For Ga3AlAs4 (Pmm2), we vary the biaxial strain in the (100) plane until the in-plane stress matches 1.38 GPa to within 0.30 GPa, calculated with PBEsol in GPAW 26.7.0. Calculations are available only at -2, -1, +1 and +2 %.

Starting from -1 %, the calculation gives -1.52 GPa. The value obtained so far is too low. It is known that more stretching needs more tensile stress, so the search moves to +2 % and obtains 2.86 GPa.

A straight line through the last two runs reaches the target at about +1.0 %. The nearest available setting, +1 %, gives 1.47 GPa. This lies within the tolerance, and the search ends after three runs.